Let us find the share of S replaced by Te at which Cd4SeS3 (Cm) reaches a lattice parameter a of 16.3120 Å, to within 0.0700 Å. We try settings one at a time, calculating each with VASP 6.6.1 at the PBEsol level. For this exercise, a calculation can be done at 0, 33.3, 66.7 and 100 %, but not in between or beyond these values.

Run one is at 33.3 % and yields 15.8280 Å. That is too low. From one run we cannot tell which way to go, so we try 100 % next. It gives 16.7344 Å.

A straight line through the last two runs reaches the target at about 69 %. The nearest available setting is 66.7 %, and it gives 16.2749 Å. That is close enough to the target of 16.3120 Å, and we can stop.

The table below lists every run described above, in the order in which it was made.

| share replaced (%) | a (Å) |
|---|---|
| 33.3 | 15.8280 |
| 100 | 16.7344 |
| 66.7 | 16.2749 |